### A crystal with a chosen maximum zone-centre phonon frequency without LO shift among crystals of three elements

For 12 crystals of three elements I look for a maximum zone-centre phonon frequency without LO shift of 629.68 cm⁻¹, allowing 20.00 cm⁻¹. The maximum zone-centre phonon frequency without LO shift is calculated in the unnamed code with r2SCAN, one candidate after another. Earlier calculations give the following values of mean nearest-neighbour distance for the candidates.

```
candidate,structure,mean nearest-neighbour distance (Å)
Ta2SiGe,Pmm2,2.675
CdPb5S6,C2/m,2.835
SrSiO3,cubic perovskite,1.980
Ga2PN,P4/mmm,2.365
CaLiPb,P-6m2,3.006
Al5InN6,P3m1,1.903
HfTi3C4,P4/mmm,2.151
ZnAl2Se4,I-4,2.410
Nb2RuMo,P4/mmm,2.757
Ge9Sn4C3,P3m1,2.249
Cu3Ag3Sn2,P-6m2,2.790
In2TeSe,P4/mmm,3.025
```

The choice is guided by a trend seen earlier for crystals of three elements. Where the mean nearest-neighbour distance is larger, the maximum zone-centre phonon frequency without LO shift is mostly lower. A first calculation, for Ga2PN, gives a maximum zone-centre phonon frequency without LO shift of 393.24 cm⁻¹. To bring the value up I take SrSiO3, whose mean nearest-neighbour distance of 1.980 Å is smaller. It yields 634.72 cm⁻¹. This crystal meets the target of 629.68 cm⁻¹, so the search ends here.